At which pressure does the change in volume per atom of KScNb2O6 (P4/mmm) come to -8.72 %, within 0.30 %? This is answered with calculations using MACE-MPA-0 in MACE 0.3.16. At settings other than 5, 10, 15 and 20 GPa, no runs could be done.

A first run at 10 GPa results in -4.81 %. Too high so far, and with only one run the direction is not known. A second run at 5 GPa gives -2.57 %. From a straight line through the last two runs, the target should be reached near 18.7 GPa. The run at 20 GPa, the nearest available setting, gives -8.65 %. This meets the target within the tolerance, which ended the search.

For reference, the runs above are listed in the table below in the order they were performed.

<table>
<tr><th>pressure (GPa)</th><th>change in volume (%)</th></tr>
<tr><td>10</td><td>-4.81</td></tr>
<tr><td>5</td><td>-2.57</td></tr>
<tr><td>20</td><td>-8.65</td></tr>
</table>